Aim: among 15 crystals that contain gallium, find one with a shear modulus of 52.63 GPa (tolerance 3.00 GPa). Each candidate is calculated in turn with MACE-MPA-0, using MACE.

From previous calculations, the formation energy of each candidate is as follows.

| candidate | structure | formation energy (eV/atom) |
|---|---|---|
| AlGaIr2 | P4/mmm | -0.68 |
| AlGa3Sb2P2 | Amm2 | -0.27 |
| Ga4SbAs2P | Pmm2 | -0.30 |
| Sc2AlGaIn2N6 | Cm | -0.84 |
| Ga3InP4 | Cm | -0.35 |
| MgAlGa3CdO8 | R3m | -2.23 |
| AlGaB2N4 | P-42m | -0.79 |
| SrGaBO4 | Pnma | -2.60 |
| GaTlAsP | Ima2 | -0.08 |
| Al2Ga4AsP5 | P1 | -0.48 |
| Gd2AlGaO6 | C2/m | -2.95 |
| Ga2GeSe | I-42d | -0.25 |
| Al2GaInO6 | P-3m1 | -2.47 |
| AlGaInN3 | P3m1 | -0.56 |
| Ga4InSb2As3 | Cm | -0.24 |

Past results for crystals that contain gallium: where the formation energy is higher, the shear modulus is mostly lower. Choosing candidates on that basis. Started with Al2GaInO6. Its shear modulus comes out at 89.24 GPa. Result above target. Next candidate Sc2AlGaIn2N6, whose formation energy of -0.84 eV/atom is higher. It gives 52.41 GPa. This is the crystal sought (target 52.63 GPa). Search stopped after two runs.